At which pressure does the minimum direct gap of H13C14S2N2 (P-1) come to 4.578 eV, within 0.006 eV? Calculations with ωB97X, carried out in VASP 6.6.1, are used to answer this. The structures entering these calculations were taken from an earlier relaxation with r2SCAN+D3(BJ). Calculations can be carried out only at the following settings: 0, 1.5, 3 and 4.5 GPa.

The initial calculation at 0 GPa yields 4.644 eV. The first run, at the extreme setting, gave a value that was too high, which leaves only one direction open. The run at 3 GPa comes next and yields 4.562 eV. The runs at 0 GPa and 3 GPa lie on either side of the target. The next run, at 1.5 GPa, gives 4.590 eV. No available setting meets the target of 4.578 eV. The neighbouring settings 1.5 GPa and 3 GPa bracket it, yet both results fall outside the tolerance. The nearest is 1.5 GPa, at 4.590 eV, and linear interpolation between the two places the target at about 2.1 GPa.

The following table records each of the runs described above, in the order in which they were made.

| pressure (GPa) | minimum direct gap (eV) |
|---|---|
| 0 | 4.644 |
| 3 | 4.562 |
| 1.5 | 4.590 |